**Crystals that contain indium with a prescribed formation energy**

Problem: which of 11 crystals that contain indium has a formation energy of -0.9696 eV/atom, within 0.0800 eV/atom? The formation energy is calculated with MACE-MPA-0 in MACE 0.3.16, one candidate at a time. Previous calculations provide the mean nearest-neighbour distance of all candidates. They are collected in the following table.

| candidate | mean nearest-neighbour distance (Å) |
|---|---|
| YTaNbInO8 (P2) | 1.985 |
| Y2ScIn2N5 (Immm) | 2.342 |
| Zn3In2Ni3 (Pmm2) | 2.557 |
| Al3In2As3P2 (Cm) | 2.443 |
| Ga3InSb4 (R3m) | 2.705 |
| InNi2Sn (Heusler) | 2.739 |
| LaZn2InAs (P4/nmm) | 2.781 |
| InCuSn2O6 (Pmm2) | 2.032 |
| InAgAu3 (P3m1) | 2.789 |
| InP (wurtzite) | 2.586 |
| Zn2AlInO5 (P6_3/mmc) | 1.976 |

Among crystals that contain indium, a larger mean nearest-neighbour distance has mostly gone with a higher formation energy in earlier results. The search uses this as a guide.

First candidate: InNi2Sn, with -0.0471 eV/atom. The last result is too high, so the next candidate has a smaller mean nearest-neighbour distance: Al3In2As3P2, with 2.443 Å. It gives -0.4077 eV/atom. A straight line through the last two results puts the target at a mean nearest-neighbour distance of about 1.982 Å. Of the remaining candidates, YTaNbInO8 comes nearest (1.985 Å). It gives -2.8770 eV/atom. The linear estimate from the last two results is a mean nearest-neighbour distance of about 2.339 Å. The closest remaining candidate is Y2ScIn2N5, at 2.342 Å, which gives -0.9596 eV/atom. This crystal meets the target -0.9696 eV/atom within the tolerance, so it is the one sought. The search ends after four runs.